Search for the share of Ga replaced by In that brings the electronic permittivity of GaAlN2 (Cm) to 5.625, within 0.070, using PBE calculations in the unnamed code. We are restricted to 0, 33.3, 66.7 and 100 %. Any other setting cannot be run.

Began at 100 % and got 6.160. An end setting was used first and its value is too high. Only one side is left to search, and 66.7 % comes next, with 5.818. Drawing a straight line through the last two points puts the target near 48 %. The closest setting on offer is 33.3 %. Result: 5.492. Between 33.3 % and 66.7 % there is no further setting, and the target of 5.625 sits between them. Neither result is within tolerance. Nearest: 33.3 %, giving 5.492. Interpolating linearly gives about 47 %.

All runs described above are listed below in the order in which they were made.

\begin{tabular}{lr}
\hline
share replaced (\%) & electronic relative permittivity \\
\hline
100 & 6.160 \\
66.7 & 5.818 \\
33.3 & 5.492 \\
\hline
\end{tabular}